Here is the question. At which pressure does the lattice parameter a of Al4SbPS3 (P-6m2) reach 7.61 Å, within 0.01 Å? We answer it with PET-OMat-S+D3(BJ) calculations in UPET. The catch is that runs exist for 0, 2, 4 and 8 GPa and for nothing in between.

The search begins at 0 GPa, which gives 7.66 Å. The value came out too high. What we know is that pressure usually shortens the lattice parameters. So 2 GPa is the sensible next step. It gives 7.61 Å. That result falls inside the tolerance. The search ends here, with two runs in total.